Which of these 9 crystals that contain tin has a volume per atom of 21.2 Å³, within 1.0 Å³? The volume per atom is calculated with PET-OMat-S in UPET, one candidate at a time. Each candidate's mean atomic mass is already available, as listed here.

```
candidate,mean atomic mass (u)
CdSnSb2 (R3m),119
Nb2Si3Sn2C3 (R3m),54
HfSnS4 (Pc),71
GeSn3Pb4 (P2),157
Sn2Pb4TeSeS4 (Amm2),117
Sn2C (antifluorite),83
MgCu4Sn (F-43m),66
TiSn3O8 (C2/m),44
MnGa2SnO6 (P-6m2),41
```

For crystals that contain tin, earlier results point to a simple pattern: the mean atomic mass and the volume per atom tend to rise together. A higher mean atomic mass mostly means a larger volume per atom, and the choice follows from that. A first calculation for MnGa2SnO6 yields a volume per atom of 12.0 Å³. That is too low, so the next candidate has a higher mean atomic mass: HfSnS4, with 71 u. It gives 20.7 Å³. So this is the crystal in question, and the search stops after two runs.